To answer at which pressure the lattice parameter c of AuSn8Sb (C222) reaches 6.5686 Å within 0.0090 Å, runs with r2SCAN in VASP are carried out. Only the settings 0, 2, 4 and 8 GPa were available for the runs.

The first run, at 0 GPa, gives 6.7486 Å.

It is known that pressure usually shortens the lattice parameters. With the present value too high, the next run therefore uses 2 GPa, which yields 6.7051 Å.

A straight line through the last two runs reaches the target at about 8.3 GPa. The nearest available setting is 8 GPa, and it gives 6.5721 Å.

With this value inside the tolerance, the search is complete after three runs.